### How the maximum zone-centre phonon frequency without LO shift of Sn7C (P-43m) depends on biaxial strain in the (001) plane

The question is at which biaxial strain in the (001) plane the maximum zone-centre phonon frequency without LO shift of Sn7C (P-43m) reaches 422.0 cm⁻¹, within 2.0 cm⁻¹. I answered it with PBE calculations in the unnamed plane-wave code. I can only run it at -4.5, -3, -1.5 and 0 %.

At 0 %, the first result is 405.3 cm⁻¹. Since the first run already used a setting at the end of the range, there was nowhere to go but back. Its value had been too low. I moved to −1.5 %. That run gives 415.6 cm⁻¹. Drawing a straight line through the last two points puts the target near −2.4 %. The nearest setting I can use is −3 %. It gives 425.8 cm⁻¹. The target of 422.0 cm⁻¹ lies between the results for −3 % and −1.5 %. These two are neighbouring settings. Neither result is within the tolerance. The closer one is −3 %, with 425.8 cm⁻¹. A straight line between the two results would reach the target at about −2.4 %.

The table below lists every run in the order it was done.

| strain (%) | max. phonon at Γ, no LO shift (cm⁻¹) |
|---|---|
| 0 | 405.3 |
| −1.5 | 415.6 |
| −3 | 425.8 |